### A hunt through crystals of space group Imm2 that contain arsenic for a given Young's modulus

Can one of 14 crystals of space group Imm2 that contain arsenic reach a Young's modulus of 93 GPa? A match within 8 GPa counts. We test candidates one after another with PET-OMAD-S, run in UPET 0.3.1.

The mean nearest-neighbour distance of every candidate is already known from earlier calculations. Here they are.

| candidate | mean nearest-neighbour distance (Å) |
|---|---|
| In2AsP | 2.7427 |
| NbSbAs2I2 | 2.6925 |
| Al3GaInAs5 | 2.4787 |
| NbBiAs2I2 | 2.7255 |
| ScAlInAs3 | 2.5469 |
| AlB4Sb3As2 | 2.1801 |
| AlInBAs3 | 2.3357 |
| Ga2In3Sb3As2 | 2.6410 |
| B3SbAs2 | 2.0949 |
| Al2InAsN2 | 2.0495 |
| TaNbSbAs | 2.6507 |
| AlGa4As5 | 2.4529 |
| HfMoAs2 | 2.5840 |
| Al2Ga3Sb4As | 2.6006 |

Earlier results for crystals of space group Imm2 that contain arsenic show a pattern. Those with a larger mean nearest-neighbour distance mostly have a lower Young's modulus. This guides the choice of the next candidate.

First up is AlB4Sb3As2, with a Young's modulus of 151 GPa.

That is too high. So the next crystal should have a larger mean nearest-neighbour distance. We pick AlGa4As5, with 2.4529 Å. It gives 93 GPa.

That matches the target of 93 GPa. The search ends here, after two runs.